We want the minimum direct gap of ZrO2 (I4_1/amd) to come to 4.063 eV, within 0.004 eV, by changing the strain along [001] under uniaxial stress. Calculations with LDA in Quantum ESPRESSO show when it does. All structures had first been relaxed with a separate method, PBEsol. Only the settings -1, -0.5, 0, +0.5 and +1 % are available for runs.

We start at 0 % and get 4.075 eV. The value is too high. With only one run we cannot yet tell which direction lowers it, so a second run follows at -1 %: 4.036 eV. A linear estimate from the last two runs points to about -0.31 %, so we run at -0.5 %, the closest setting, and get 4.055 eV. The target of 4.063 eV lies between the results for -0.5 % and 0 %, yet both miss the tolerance. We therefore report -0.5 %, the closer one, with 4.055 eV. Drawing a line between the two results, we would reach the target near -0.30 %.